# Screening the band gap of sheets that contain gallium

The question is which of 10 sheets that contain gallium has a band gap of 2.003 eV, within 0.050 eV. The band gap is calculated with PBE+D3 in GPAW, one candidate at a time.

The table below lists the mean nearest-neighbour distance of every candidate, taken from earlier calculations.

| candidate | form | mean nearest-neighbour distance (Å) |
|---|---|---|
| GaInS2 | single layer | 2.45 |
| AlGaTe2 | single layer | 2.59 |
| GaS | 2 layers | 2.36 |
| GaN | single layer | 1.89 |
| Ga2Te2S | single layer | 2.64 |
| GaInTe2 | single layer | 2.70 |
| GaInSeS | 4 layers | 2.52 |
| Ga2SeS | 2 layers | 2.42 |
| GaSe | single layer | 2.47 |
| GaTe | turned 180°, Te over Ga | 2.57 |

Earlier results for sheets that contain gallium show that those with a larger mean nearest-neighbour distance mostly have a smaller band gap, and this guides the choice of candidates.

For GaInTe2, the first candidate, the result is 1.297 eV. This is too low, so a crystal with a smaller mean nearest-neighbour distance is next: GaSe, with 2.47 Å. It gives 1.903 eV. A straight line through the last two results puts the target at a mean nearest-neighbour distance of about 2.43 Å. Of the remaining candidates, Ga2SeS comes nearest with 2.42 Å and gives 1.675 eV. Contrary to the rule of thumb, Ga2SeS takes the value further from the target, which shows that the mean nearest-neighbour distance alone does not decide it. The search goes on. With the result below the target, the search moves to a smaller mean nearest-neighbour distance and takes GaS (2.36 Å), which gives 2.036 eV. This crystal is the one sought, which ends the search after four runs.